Finding a target volume per atom for GeSnO4 (I-4m2) by varying the biaxial strain in the (100) plane

We want to find the biaxial strain in the (100) plane at which GeSnO4 (I-4m2) has a volume per atom of 11.940 Å³, allowing 0.040 Å³ either way. Each run is a calculation with PBEsol in VASP 6.6.1. Runs are available at -4.5, -3, -1.5 and 0 % and at no other settings.

Our starting point is -4.5 %, which gives 11.458 Å³. A value that is too low can be corrected with some basic physics: stretching a crystal usually gives it more volume. So we move to -1.5 %. This gives 11.937 Å³. This result is close enough to the target, so the search stops after two runs.